**Search among crystals that contain thallium for a given band gap**

Target for this search: a band gap of 0.61 eV, within 0.10 eV, among 14 crystals that contain thallium. The candidates are calculated one by one with HSE06@PBE in GPAW 26.7.0. The crystal structures were relaxed beforehand with PBEsol.

The mean atomic mass is already known for every candidate and is listed below.

| candidate | mean atomic mass (u) |
|---|---|
| NbTl3Se4 (I-43m) | 127.74 |
| AlTlF4 (I4/mcm) | 51.23 |
| Mg2AlTlCl8 (Cmmm) | 46.96 |
| TlBr (CsCl type) | 142.14 |
| Mg2AlTlBr8 (Cmmm) | 76.60 |
| RbGa2TlTe2Se2 (F222) | 105.30 |
| Mg2InTlI8 (Cmmm) | 115.25 |
| Tl2SnPbI6 (P4/mmm) | 149.61 |
| Na8Tl2Br2Cl7F (Pm) | 50.98 |
| K2GaTlBr6 (Fm-3m) | 83.17 |
| NaTlCl2 (P4/mmm) | 74.57 |
| RbTlO2 (R-3m) | 80.46 |
| Tl3I2Br (P4/mmm) | 157.81 |
| Mg2AlTlI8 (Cmmm) | 107.93 |

In earlier work on crystals that contain thallium, crystals with a higher mean atomic mass have mostly shown a smaller band gap. The next candidate is chosen with this in mind. Starting with K2GaTlBr6, the result was 1.75 eV. The result exceeds the target. The next candidate is therefore Mg2InTlI8, whose mean atomic mass is higher at 115.25 u. Its result was 0.60 eV. The result matches the target of 0.61 eV, so this is the crystal that was looked for. The search took two runs.